The aim is to find the biaxial strain in the (0001) plane at which WMoTe2SeS (P3m1) has a mean nearest-neighbour distance of 2.5937 Å, to within 0.0020 Å. Each run uses rev-vdW-DF2 in VASP 6.6.1. Only the settings 0, +1.5, +3 and +4.5 % can be computed.

The search begins at 0 %, which gives 2.5727 Å. So far the result is too low. It is known that stretching a crystal usually moves its atoms apart. The search therefore moves to +1.5 %, which gives 2.5831 Å. A linear estimate from the last two results puts the target near +3.0 %. The closest setting available, +3 %, gives 2.5938 Å. With the target at 2.5937 Å, the result falls within the tolerance. The search therefore stops.